Question: at which pressure does the lattice parameter c of Zn5CdO6 (P3m1) reach 15.7965 Å, within 0.0200 Å? The answer is obtained from WC calculations in SIESTA 5.4.2. Calculations are available only at 0, 4, 8, 12 and 16 GPa.

The search begins at 16 GPa with a result of 15.6792 Å. It is known that pressure usually shortens the lattice parameters. As the value so far is too low, the search continued with 12 GPa. The result was 15.7569 Å. A further step in the same direction, to 8 GPa, gives 15.8098 Å. This meets the target within the tolerance. No further runs were made.